We want the biaxial strain in the (001) plane at which ZnNi (P4/mmm) has a Fermi velocity of 7.145 ×10⁵ m/s, within 0.020 ×10⁵ m/s. To find it, runs are made with PBE in FLEUR. The choice of settings is limited to -2.4, -1.6, -0.8 and 0 %, and no further values can be calculated.

The first run, at −2.4 %, gives 6.800 ×10⁵ m/s. With the first run already at an end of the range and its value too low, there was just one direction left to go. Moving that way to −1.6 % gave 6.987 ×10⁵ m/s. The last two points, joined by a straight line, reach the target at about −0.92 %. The closest available setting, −0.8 %, gives 7.154 ×10⁵ m/s. The value lies inside the tolerance, so the search finishes with three runs.